The aim is to find the pressure at which Sn2CO6 (C222) has a lattice parameter c of 6.2264 Å, to within 0.0200 Å. Each run uses PBE in VASP 6.6.1. Only the settings 0, 3, 6 and 12 GPa can be computed.

The search begins at 0 GPa, which gives 6.0709 Å.

A value too low at the extreme setting leaves settings on one side only. Of these, 3 GPa comes next. Its result is 6.2147 Å. This is within the tolerance, and the search ends.